Which of 8 crystals that contain rubidium has an effective hole mass of 2.9 mₑ, within 0.1 mₑ? The effective hole mass is calculated with mBJ in VASP, one candidate at a time. All calculations used structures relaxed earlier with PBE. The table gives the minimum direct gap of every candidate from earlier calculations.

```
candidate   structure  minimum direct gap (eV)
RbMg2BO3F2        R32                     8.63
RbCd2AsSe       I-4m2                     0.50
RbCd2BO3F2        R32                     6.07
RbCd2AsS        I-4m2                     0.84
RbBe2BO3F2        R32                     9.79
RbBiO2           R-3m                     2.63
RbZn2BO3F2        R32                     6.81
RbLiTa2O6         R3m                     3.93
```

For crystals that contain rubidium, earlier results link a larger minimum direct gap to a larger effective hole mass in most cases. The choice follows this rule.

1. The first candidate is RbCd2AsSe, with an effective hole mass of 0.2 mₑ.
2. The value falls short of the target, so the next candidate has a larger minimum direct gap. RbCd2BO3F2, at 6.07 eV, gives 2.9 mₑ.

The result is within the tolerance. This crystal is the one sought, found after two runs.